Finding the biaxial strain in the (0001) plane that gives Mg3Sb2 (P-3m1) the wanted minimum direct gap

At which biaxial strain in the (0001) plane does the minimum direct gap of Mg3Sb2 (P-3m1) reach 1.795 eV, within 0.008 eV? I ran r2SCAN calculations in VASP to find out. Calculations were possible at -2.25, -1.5, -0.75 and 0 %, and at no other settings.

Run 1 at 0 % comes out at 1.747 eV. The value from the first run is too low, and that run used the end setting of the range. So the only settings worth trying are on the opposite side. With -1.5 % the result is 1.851 eV. The last two runs, joined by a straight line, hit the target at roughly -0.69 %. -0.75 % is the nearest setting I can use, and it gives 1.799 eV. That is within the tolerance, so the search stops here.